Which pressure brings the maximum atomic spin moment of Ba2FeMoSe6 (I4/m) to a set value?

You vary the pressure for Ba2FeMoSe6 (I4/m) until its maximum atomic spin moment comes to 2.833 μB within 0.004 μB. The calculations run in VASP with r2SCAN+rVV10. The crystal structures were relaxed with PBEsol before these calculations. Only the settings 0, 1.5, 3, 4.5 and 6 GPa are available for runs.

At 0 GPa, the first calculation yields 3.157 μB. The first value is too high, and the setting behind it already lies at the edge of the range. The remaining candidates all lie on one side, and 1.5 GPa comes next. It yields 3.127 μB.

The direction is right and the step too small. A run at 4.5 GPa, further on, gives 2.844 μB. Still short of the target, you push on to 6 GPa. The result is 2.834 μB. The value is within the tolerance, and the search ends after four runs.